Using PET-OMat-S in UPET, we calculate the formation energy of 14 crystals that contain tungsten one after the other until one reaches -0.45 eV/atom within 0.04 eV/atom.

The table below lists the mean nearest-neighbour distance for every candidate, taken from earlier calculations.

```
candidate           mean nearest-neighbour distance (Å)
Nb3Co6NiW3 (Cm)                                    2.50
FeW (CsCl type)                                    2.61
W5Mo2N7 (P-6m2)                                    2.19
Hf3W5N8 (Pmm2)                                     2.18
CrWN2 (P3m1)                                       2.09
CuPtW2 (Pmm2)                                      2.71
Ti4WCN4 (P3m1)                                     2.14
Ti2WSiC4 (P3m1)                                    1.97
VWSi4 (Cmmm)                                       2.59
MnWB2 (Amm2)                                       2.04
W4Mo3 (Fmmm)                                       2.75
Ti2W5 (C2/m)                                       2.72
Au5W3 (Im-3m)                                      2.81
NbVW2Si4Ge4 (Pmma)                                 2.64
```

Among crystals that contain tungsten, a larger mean nearest-neighbour distance mostly goes with a higher formation energy, as earlier results show. The search uses this relation to choose its candidates.

We take W5Mo2N7 first and obtain a formation energy of -0.27 eV/atom. The value lies above the target. We therefore choose MnWB2, with a smaller mean nearest-neighbour distance of 2.04 Å, and obtain -0.42 eV/atom. Here the result agrees with the target of -0.45 eV/atom, which identifies this crystal as the one sought.